The task: find the strain along [0001] under uniaxial stress at which Cd5TeS4 (R3m) has a volume per atom of 27.89 Å³, to within 0.01 Å³. Each run is a SevenNet-0 calculation in SevenNet. Only the settings -1.5, -0.75, 0, +0.75 and +1.5 % are available for runs.

A first run at +0.75 % gives 28.10 Å³. The value is too high. Since stretching a crystal usually gives it more volume, the next setting to try is −0.75 %, which gives 27.96 Å³. A linear estimate from the last two runs points to about −1.50 %, so we run at −1.5 %, the closest setting, and get 27.89 Å³. That is close enough to the target of 27.89 Å³, and we are done after three runs.

The following table summarises each run in the order of calculation.

| strain (%) | volume per atom (Å³) |
|---|---|
| 0.75 | 28.10 |
| −0.75 | 27.96 |
| −1.5 | 27.89 |